To identify, among 12 crystals of three elements, a crystal with an effective hole mass of 1.4 mₑ to within 0.1 mₑ, r2SCAN calculations in GPAW are carried out for one candidate after another. From earlier work, the band gap is available for each of the candidates, and is collected in the following table.

```
candidate,structure,band gap (eV)
ScTaO4,Pc,3.5
Cd3TeSe2,Cmc2_1,0.7
YGaN2,P-4m2,0.8
MgB2H8,P4_2nm,5.8
RbLiSe,P4/nmm,2.9
CaZnO2,Cmmm,2.1
GaB3As4,P-43m,0.7
In4As3P,Cm,0.3
In3As2P,I-4m2,0.4
Al3InO6,R3,4.5
CsRb3Au4,Im-3m,0.6
Ge4SnTe5,Cm,0.5
```

For crystals of three elements, previous results indicate that the effective hole mass tends to be larger when the band gap is larger. This tendency informs which candidate is tried.

The first candidate is In4As3P, whose effective hole mass comes out at 0.1 mₑ. The next candidate, CaZnO2, has a larger band gap, namely 2.1 eV, since the last result was too low. Its value is 3.5 mₑ. On a linear estimate from the last two results, the target corresponds to a band gap of roughly 1.0 eV. The closest remaining candidate is YGaN2, at 0.8 eV, which yields 1.4 mₑ. The target of 1.4 mₑ is matched to within the tolerance, and the search among the crystals stops here.